Matching a set bulk modulus within crystals that contain aluminium

Among 11 crystals that contain aluminium, the search looks for a bulk modulus of 71 GPa, within 4 GPa. Each candidate receives its own calculation with revPBE in the unnamed code.

Each candidate already has a calculated volume per atom from earlier work, listed here:

```json
[
  {"candidate": "AlSbO3", "structure": "cubic perovskite", "volume per atom (Å³)": 10.80},
  {"candidate": "AlAs", "structure": "wurtzite", "volume per atom (Å³)": 23.89},
  {"candidate": "AlRuO3", "structure": "cubic perovskite", "volume per atom (Å³)": 10.39},
  {"candidate": "AlBiO3", "structure": "cubic perovskite", "volume per atom (Å³)": 11.11},
  {"candidate": "BaTaAlPbO6", "structure": "F-43m", "volume per atom (Å³)": 12.90},
  {"candidate": "Al3As2P", "structure": "Cmc2_1", "volume per atom (Å³)": 22.93},
  {"candidate": "ScAlO3", "structure": "cubic perovskite", "volume per atom (Å³)": 9.86},
  {"candidate": "Li3Al2GaO6", "structure": "C2/m", "volume per atom (Å³)": 8.79},
  {"candidate": "Li3AlGa2O6", "structure": "C2/m", "volume per atom (Å³)": 9.10},
  {"candidate": "TaAlPb2O6", "structure": "Fm-3m", "volume per atom (Å³)": 12.62},
  {"candidate": "AlP", "structure": "wurtzite", "volume per atom (Å³)": 21.19}
]
```

In earlier results for crystals that contain aluminium, the bulk modulus is mostly lower when the volume per atom is larger. The candidates are chosen with this in mind.

1. The first candidate is AlBiO3. Its bulk modulus is 179 GPa.
2. Too high. A candidate with a larger volume per atom follows, namely Al3As2P at 22.93 Å³, and yields 69 GPa.

The crystal therefore fits the target, which ends the search.